**Finding the right band gap among crystals that contain mercury**

The goal was to find, among 12 crystals that contain mercury, a crystal with a band gap of 0.384 eV, give or take 0.050 eV. Candidates were calculated one by one with LAK in VASP 6.6.1. The atomic positions and cells came from an earlier relaxation with PBEsol. The table gives the mean atomic mass of each candidate, known in advance.

| candidate | structure | mean atomic mass (u) |
|---|---|---|
| Ba2Ca2Cu3HgO8 | P4/mmm | 55 |
| Cd2Hg6SeS7 | Cm | 108 |
| CdHg4S5 | R3m | 108 |
| La2Hg | I4/mmm | 159 |
| Hg2SeS | P3m1 | 128 |
| MgZnHgTe3 | Imm2 | 112 |
| Ga2HgS4 | I-4 | 67 |
| Cd2Hg3Te4Se | Imm2 | 142 |
| AuHg3 | Cu3Au type | 200 |
| Zn3CdHg2Se6 | Cm | 99 |
| HgCdSe2 | P3m1 | 118 |
| HgTe | wurtzite | 164 |

Earlier results for crystals that contain mercury showed that those with a higher mean atomic mass mostly had a smaller band gap, and this guided the choice.

First came MgZnHgTe3, and its band gap turned out to be 1.317 eV. With the result too high, the next pick was La2Hg, whose mean atomic mass was higher at 159 u. It gave 0.000 eV. A straight line through the last two results put the target at a mean atomic mass of about 145 u. Of the remaining candidates, Cd2Hg3Te4Se came nearest, with 142 u, and it gave 0.150 eV. A linear estimate from the last two results pointed to a mean atomic mass of roughly 115 u. The closest candidate left was HgCdSe2 (118 u), which gave 0.379 eV. The match was close enough to 0.384 eV, and the search among the crystals ended with this one.